The question is which biaxial strain in the (001) plane brings the strain normal to the plane of GaInN2 (Pmn2_1) to -0.58 %, within 0.10 %. It is answered by PET-OMat-S calculations carried out with UPET 0.3.1. Runs are available at -2, -1, +1 and +2 % and at no intermediate or further settings.

The run at +2 % is the first and gives -1.21 %.

It is known that a crystal that is stretched in a plane usually gets thinner across it. With the current value too low, this points to +1 % as the next setting. The run gave -0.61 %.

This meets the target within the tolerance. The search stops here, with two runs made in total.